# Target lattice parameter c for InN (wurtzite): scan of pressure

The lattice parameter c of InN (wurtzite) is to reach 5.47 Å within 0.01 Å. The pressure needed is found by calculations with PBEsol+D3(BJ) in SIESTA. Of all settings, only 0, 5, 10, 15 and 20 GPa can be used for runs.

Starting at 0 GPa, the result is 5.71 Å. 10 GPa comes next, because the value is too high and pressure usually shortens the lattice parameters. It yields 5.58 Å. A straight line through the last two results points to about 18.5 GPa. The nearest setting, 20 GPa, gives 5.47 Å. The search is complete after three runs, as this result lies within tolerance.